For Be2AlGaIr4 (R-3m), the density depends on the biaxial strain in the (0001) plane. The search seeks a density of 14.968 g/cm³, within 0.030 g/cm³. The calculations use VASP with r2SCAN. Runs can be made at -1.6, -0.8, 0, +0.8 and +1.6 % only.

The first run is made at 0 %. The result is 14.849 g/cm³.

So far the value was too low. The search moved to -0.8 % because stretching a crystal usually lowers its density. This run gave 14.979 g/cm³. This is within the tolerance, and the search ended.